We want to find the biaxial strain in the (010) plane at which IrRu3O8 (Cmmm) has a mean nearest-neighbour distance of 1.9765 Å, to within 0.0020 Å, using PBE in CP2K 2026.2. The calculations can only be carried out at -2, -1, 0, +1 and +2 %, so the answer has to come from among these settings.

At 0 %, the first calculation yields 1.9643 Å. Our current value is too low. Physics points the way here: stretching a crystal usually moves its atoms apart. Following that, we moved to +2 % and obtained 1.9810 Å. Fitting a straight line through the two most recent results gives about +1.5 %, and the nearest setting, +1 %, yields 1.9725 Å. We have to stop here without a match. The settings +1 % and +2 % sit next to each other, and their results bracket the target of 1.9765 Å, but both miss it by more than the tolerance allows. The better one is +1 %, at 1.9725 Å, and a straight line between them crosses the target near +1.5 %.